Finding the pressure that gives NbMo (Cmmm) a set lattice parameter b

The task: find the pressure that gives NbMo (Cmmm) a lattice parameter b of 4.56 Å, within 0.01 Å. We calculate with PBE in GPAW. We can run the calculation only at 0, 4, 8 and 16 GPa.

The search starts at 0 GPa, with a result of 4.59 Å. Our current result is too high. Because pressure usually shortens the lattice parameters, we choose 4 GPa next. That run gives 4.56 Å. This meets the target of 4.56 Å. The search ends.